Among 11 crystals that contain aluminium, one with a formation energy of −1.8782 eV/atom, within 0.0800 eV/atom, was sought. Each candidate was calculated in turn with MACE-MPA-0 in MACE.

The table below lists the mean nearest-neighbour distance of the candidates, taken from earlier calculations.

| candidate | structure | mean nearest-neighbour distance (Å) |
|---|---|---|
| Al3In2N5 | R-3m | 2.137 |
| BaSrAlGa7 | Cm | 2.783 |
| HfNbAl4C6 | C2/m | 2.161 |
| Al4CoRh | P4/mmm | 2.467 |
| Sc3AlGa2N6 | Cm | 1.977 |
| AlIn3Sb3P | Pmm2 | 2.644 |
| SrAl2Cu2O6 | I4/mcm | 1.837 |
| AlPN2 | R3m | 1.863 |
| Al5Ag | P4/mmm | 2.851 |
| Al7As6P | R3m | 2.454 |
| ScNb2AlO8 | Cm | 1.919 |

Earlier results for crystals that contain aluminium showed that those with a larger mean nearest-neighbour distance mostly had a higher formation energy. This guided the choice of candidates. First, Sc3AlGa2N6 was calculated, giving −1.2197 eV/atom. This was too high, so a crystal with a smaller mean nearest-neighbour distance came next: AlPN2, with a mean nearest-neighbour distance of 1.863 Å. It gave −0.2781 eV/atom. Against expectation from the mean nearest-neighbour distance, the result for AlPN2 moved away from the target. The search continued with other candidates. Since the value was too high, SrAl2Cu2O6 was calculated next, as its mean nearest-neighbour distance of 1.837 Å was smaller. The result was −1.9314 eV/atom. With this, the crystal matching −1.8782 eV/atom had been found, after three runs.